We search among 8 crystals that contain gallium for one with a band gap of 1.13 eV within 0.03 eV, computing one candidate after the other with vdW-DF-cx in SIESTA 5.4.2. We take the crystal structures from an earlier relaxation with r2SCAN+D3(BJ).

The mean atomic mass is known beforehand for every candidate, as the table shows.

```
candidate,structure,mean atomic mass (u)
NbGaTe2Se2,P-6m2,96
Ga4Te3Se,P3m1,93
GaB7N8,Imm2,16
Ga3InS4,P3m1,57
Ga6In2Se5S3,P3m1,71
GaInS2,P6_3mc,62
GaSe,R3m,74
Ga2TeSe,P3m1,87
```

We let earlier results guide the choice: for crystals that contain gallium, the band gap is mostly smaller where the mean atomic mass is higher. The search begins with NbGaTe2Se2 and obtains 0.00 eV. We need a lower mean atomic mass and take GaB7N8, with 16 u. It returns 1.14 eV. That matches the target 1.13 eV within the tolerance, and the search stops at this crystal after two runs.